This section identifies which of 9 crystals that contain cobalt has a density of states near the Fermi level of 1.046 states/eV per atom, within 0.020 states/eV per atom. We calculated candidates one by one with PBE in FLEUR. We took the structures from earlier relaxations with PBEsol. The mean atomic mass of each candidate is known and given in the table.

```
candidate   structure  mean atomic mass (u)
CoPd          WC type                    83
Al2CoRu        I4/mmm                    53
FeCoNi2       Heusler                    58
ZrCoN2           R-3m                    45
MnCoNi2B2        Fmm2                    42
ZrTiCo4Si4       C2/m                    49
Co3NiSiSn        P3m1                    64
Co2PdPt          C2/m                   105
Ti2CoCu          P4mm                    55
```

Among crystals that contain cobalt, a higher mean atomic mass mostly goes with a higher density of states near the Fermi level, according to earlier results. This trend guided the search.

We began with ZrTiCo4Si4, which gives 0.509 states/eV per atom.

The value is too low. The next candidate, CoPd, has a higher mean atomic mass of 83 u and gives 0.996 states/eV per atom.

To raise the result, we chose Co2PdPt, whose mean atomic mass is higher (105 u). This gives 1.040 states/eV per atom.

This crystal meets the target of 1.046 states/eV per atom, and the search ends.